We search 17 crystals that contain zinc for one with a band gap of 6.377 eV, within 0.100 eV. Each candidate is calculated in turn with HSE06@PBE in GPAW 26.7.0. We took the structures as relaxed with PBEsol and did not relax them again. Below, each candidate is shown with its mean atomic mass, which is known beforehand.

```
candidate      structure  mean atomic mass (u)
ZnSnN2              R-3m                    53
Zn3PbTe4          P6_3mc                   114
Zn2CdO3             P31m                    49
Mg2Zn3HgTe6         P3m1                   101
ZnGeO3              C2/m                    37
ZnCd7Se8            P3m1                    93
Zn5SeS4               Cm                    53
ZnCd2SeS2           Imm2                    72
MgZn2Te3           I-4m2                    90
Mg3ZnCd2Se6           Cm                    70
Zn3Sb2S2Cl8         C2/m                    52
Zn6Te2SeS3          P3m1                    69
Na2CaZnF6         P4/mmm                    27
ZnSnO3               R3c                    46
Mg3ZnCd2Se3S3       P31m                    58
MgZnAl4Te8         F-43m                    87
Na2MgZnAs2         P-4m2                    48
```

For crystals that contain zinc, earlier results suggest that as the mean atomic mass rises, the band gap tends to fall. That helps in choosing which candidate to try.

We start with Zn3PbTe4, which gives 0.813 eV.

Too low, so we pick a lower mean atomic mass. For Na2CaZnF6, with 27 u, we get 6.363 eV.

This crystal is the one we were looking for.